We want the pressure at which MoB2 (P6/mmm) has a volume per atom of 8.46 Å³, give or take 0.02 Å³. To find it we run PBEsol calculations with the unnamed code. We're limited here, because the only settings available for a run are 0, 4, 8, 12 and 16 GPa.

First we try 0 GPa. That gives 8.62 Å³. What we have so far is too high. Physics helps here: pressure lowers the volume per atom. Following that, the next setting is 4 GPa, and it gives 8.52 Å³. The linear estimate from the last two runs is about 6.4 GPa. We take 8 GPa, as close as we can get, which gives 8.42 Å³. No available setting reaches the target. Between 4 GPa and 8 GPa, which are neighbours, the results straddle 8.46 Å³ without either landing within the tolerance. The closer result belongs to 8 GPa, at 8.42 Å³, and if we draw a straight line between the two points, the target falls at about 6.4 GPa.

The following table lists each of these runs, from the first one to the last.

| pressure (GPa) | volume per atom (Å³) |
|---|---|
| 0 | 8.62 |
| 4 | 8.52 |
| 8 | 8.42 |